The band gap of Ga2O3 (R-3c) as a function of strain along [0001] under uniaxial stress

I sought the strain along [0001] under uniaxial stress at which the band gap of Ga2O3 (R-3c) comes to 3.33 eV with a tolerance of 0.01 eV, running r2SCAN calculations in GPAW 26.7.0 at several settings. The geometries come from an earlier relaxation with PBEsol. The available data are limited to the settings -2, -1, 0, +1 and +2 %.

The run at +1 %, with which I began, gives 3.37 eV. The value is above the target, and a single run does not show which way to go. A second calculation at +2 % gives 3.31 eV. The closest I can get is +2 %, which gives 3.31 eV. The target of 3.33 eV lies between the results for +1 % and +2 %, neighbouring settings with no other available setting between them, and neither is within the tolerance. Joining the two results by a straight line, I find the target at about +1.7 %.